At which strain along [0001] under uniaxial stress does the maximum zone-centre phonon frequency without LO shift of GaN (wurtzite) come to 686.7 cm⁻¹, within 1.0 cm⁻¹? This is determined here by calculations with PBEsol, carried out in VASP. Runs can be performed at -3, -2, -1 and 0 %, and at no settings in between.

At 0 %, the first calculation gives a value of 677.1 cm⁻¹.

The opening run sat at one end of the available settings, and the value it produced was too low. The remaining candidates all lie on one side, so −1 % comes next. Its result is 686.2 cm⁻¹. Since this falls within the tolerance, the search is finished.